**A target volume per atom among crystals of space group Pm-3m**

Using PBEsol+D3(BJ) in SIESTA, we work through 10 crystals of space group Pm-3m, one at a time, in search of a volume per atom of 28.92 Å³ within 0.60 Å³. We start from the known mean atomic mass of the candidates, listed below.

```
candidate  mean atomic mass (u)
Na4Br3Cl                     46
SrMg3O4                      28
Sr3MgO4                      44
Mg3ZnO4                      25
Na4BrCl3                     35
Mg3TeC                       43
Li8S3O                       14
Ca4Te3Se                     78
Ca4TeSe3                     66
Sr3PbO                       97
```

Earlier results for crystals of space group Pm-3m show that those with a higher mean atomic mass mostly have a larger volume per atom. This guides the choice of candidates. Our first calculation, for Mg3TeC, gives a volume per atom of 17.36 Å³. To bring the result up, we take a crystal with a higher mean atomic mass, namely Ca4Te3Se at 78 u. Its result is 28.66 Å³. The result matches the target within the tolerance, which identifies this crystal as the one sought.